Searching among sheets that contain tungsten for a target effective hole mass

The search covers 11 sheets that contain tungsten, of which one with an effective hole mass of 0.702 mₑ, to within 0.030 mₑ, is required. Each candidate is calculated individually with rev-vdW-DF2 in VASP 6.6.1.

The band gap of each candidate is known from earlier calculations and is listed below.

```
candidate	form	band gap (eV)
WMoSe4	single layer	1.507
W4Se7S	single layer	1.604
W2TeSe2S	2 layers	0.753
WMoSeS3	single layer	1.745
WS2	4 layers	1.124
W2Te3Se	single layer	1.198
W2TeS3	2 layers	0.939
W2SeS3	single layer	1.794
WMoTe2S2	3 layers	1.049
W3Se2S4	single layer	1.809
WMoO6	single layer	1.161
```

For sheets that contain tungsten, earlier results suggest that a larger band gap usually accompanies a smaller effective hole mass, and the candidates are chosen with this in mind.

1. For W4Se7S, the first candidate, the calculation yields 0.453 mₑ.
2. To raise the result, the search moves to a smaller band gap, selecting WMoSe4 (1.507 eV). The value obtained is 0.552 mₑ.
3. Being too low, this value points to a crystal with a smaller band gap. W2Te3Se, with 1.198 eV, is calculated next and gives 0.460 mₑ.
4. For W2Te3Se, the value departs from the target rather than approaching it. This shows that the band gap is not all that matters, and further candidates are considered. Since the value falls short of the target, the next candidate should have a smaller band gap. The choice falls on WS2 (1.124 eV), which gives 0.722 mₑ.

With this value, the crystal meets the target of 0.702 mₑ and the search is complete after four runs.